The minimum direct gap across crystals of 5 elements and the search for a target value

The task is to find, among 9 crystals of 5 elements, a crystal whose minimum direct gap is 4.6 eV, within 0.1 eV. Each candidate is calculated in turn with PBEsol as implemented in VASP 6.6.1.

Values of the volume per atom are already available for all candidates from earlier calculations and are summarized in the following table.

| candidate | structure | volume per atom (Å³) |
|---|---|---|
| BaCaZrTiO6 | F-43m | 13.10 |
| SnH5CI3N2 | Amm2 | 20.47 |
| SrZr2Nb2Pb2O12 | R-3m | 13.94 |
| Rb2Ti2Cu2PN3 | Fmm2 | 18.28 |
| CdAg2SiSe2S2 | C2 | 23.14 |
| BaMgAg2P2O8 | P-3m1 | 12.35 |
| BaSrZrPbO6 | Pmmm | 14.87 |
| Na2BH4ClO4 | P4/nmm | 10.38 |
| K4AgAuSbAs | Cm | 30.92 |

Earlier results for crystals of 5 elements show that those with a larger volume per atom mostly have a smaller minimum direct gap. This tendency guides the choice among the candidates. A first calculation for BaCaZrTiO6 yields 2.4 eV. This is too low, so a crystal with a smaller volume per atom comes next: Na2BH4ClO4, whose volume per atom is 10.38 Å³. It gives 4.6 eV. The search thus ends with this crystal, which meets the target within the tolerance.